## Search among crystals that contain boron for a prescribed shear modulus

The search concerns which of 12 crystals that contain boron has a shear modulus of 45 GPa to within 6 GPa. Candidates are evaluated one by one using PET-OMAD-S in UPET 0.3.1.

Below, the candidates are given with the mean nearest-neighbour distance known from earlier calculations.

```
candidate,mean nearest-neighbour distance (Å)
Ti6Ga2B (P-62m),2.51
AlBO3 (R-3c),1.49
Ti2TaB6 (R-3m),1.96
Ti2GaB (P6_3/mmc),2.34
InB2Bi2As (Cm),2.28
TiMo2B6 (R-3m),1.95
Ga3BSbP3 (Pmm2),2.27
Al5B2Sb2As5 (R3m),2.35
TiVB2 (C2/m),2.02
InB5P6 (Cm),2.00
In2B2Sb3P (P3m1),2.31
B2PN (Cm),1.69
```

Earlier results for crystals that contain boron show that a larger mean nearest-neighbour distance mostly goes with a lower shear modulus, and this trend is used to guide the choice of candidates.

B2PN is calculated first and gives 178 GPa. The value exceeds the target, so a candidate with a larger mean nearest-neighbour distance is chosen. For InB2Bi2As (2.28 Å), 32 GPa is obtained. A straight line through the last two results places the target at a mean nearest-neighbour distance of about 2.23 Å. Of the remaining candidates, Ga3BSbP3 (2.27 Å) lies closest and gives 46 GPa. With this value, the target of 45 GPa is reached, and this crystal was taken as the answer after three runs.